This entry searches 15 crystals that contain silicon for a band gap of 3.31 eV within 0.20 eV. Each candidate is calculated in turn with PBE in GPAW 26.7.0 with local orbitals. Before these calculations, all structures had been relaxed with r2SCAN.

The candidates and their mean atomic masses, known in advance:

```
candidate      structure  mean atomic mass (u)
GaSi            wurtzite                    49
YScSi2O7              C2                    27
GaSi         zinc blende                    49
SiGeSn2O8             C2                    39
SiGe2SnO8             C2                    35
SiGe2               P3m1                    58
Si2CO6              C222                    18
ZnInSiN3              Cc                    42
TiSi2O6             C222                    22
ZrRu3Si2Ge2           Pm                    74
Si3Ge                R3m                    39
GaSi               I-4m2                    49
HfTi3Si4Ge4           C2                    60
Si5GeSn2            P3m1                    56
Si3Ge             Pmn2_1                    39
```

Among crystals that contain silicon, a higher mean atomic mass has mostly gone with a smaller band gap in earlier results. The choice of the next candidate relies on this, within crystals that contain silicon only.

A first calculation for GaSi (I-4m2) yields 0.00 eV.

The next candidate, YScSi2O7, has a lower mean atomic mass of 27 u and gives 4.56 eV.

The last two results, joined by a straight line, point to a mean atomic mass of about 33 u. Of the remaining crystals, SiGe2SnO8 (35 u) is nearest, with 2.98 eV.

Search result: none. The expected mean atomic mass lies between 27 u and 35 u, according to the search rule and the values computed so far. None of the untried candidates has a mean atomic mass in this range. The closest value, 2.98 eV, belongs to SiGe2SnO8.